You wanted to know at which strain along [001] under uniaxial stress Ba2ZrTiO6 (P4/mmm) has a uniaxial stress of 2.82 GPa, to within 0.50 GPa. I ran r2SCAN in VASP 6.6.1 at several settings to find out. The setup allows runs at -2, -1, +1 and +2 %, but not at any other setting.

At -1 %, the first result was -2.83 GPa. With the current value too low, and given that more stretching needs more tensile stress, the sensible next step was +2 %. It produced 4.90 GPa. Going by a straight line through the last two points, about +1.2 % should hit the target. The nearest setting, +1 %, gave 2.58 GPa. With that, the target of 2.82 GPa is met within the tolerance, and the search is done.